Problem: at which strain along [010] under uniaxial stress does the minimum direct gap of SiO2 (C222_1) reach 5.62 eV, within 0.01 eV? Calculations with revPBE in the unnamed plane-wave code answer this. Results can be obtained for 0, +1.5, +3 and +4.5 %, and for no other settings.

Starting at 0 %, the result is 5.65 eV. Result of the first run: too high, at an extreme setting. That leaves the settings on one side only. Next: +3 %, which gives 5.58 eV. A straight line through the last two runs reaches the target at about +1.3 %. The nearest available setting is +1.5 %, which gives 5.62 eV. The search therefore ends here, after three runs, with a result close enough to 5.62 eV.